### Target surface energy for Ga2CO (P3m1): search over thickness of a film with (11-20) faces

Calculations with SevenNet-l3i5 in SevenNet 0.13.0 are used to determine the thickness of a film with (11-20) faces at which the surface energy of Ga2CO (P3m1) equals 1.09 J/m², within 0.01 J/m². Calculations are available only at the following settings: 5, 6.7, 8.3 and 10 Å.

The search starts at 6.7 Å, with a result of 1.04 J/m². This is below the target, and a single run does not show which way to go, so a second run is made at 8.3 Å. It gives 1.03 J/m². The step went the wrong way, so the search turns to 5 Å, on the opposite side. The result is 1.09 J/m². This lies within the tolerance of the target value, and the search ends here.

The following table summarizes every run described in the text, in the sequence in which it was performed.

```
thickness (Å),surface energy (J/m²)
6.7,1.04
8.3,1.03
5,1.09
```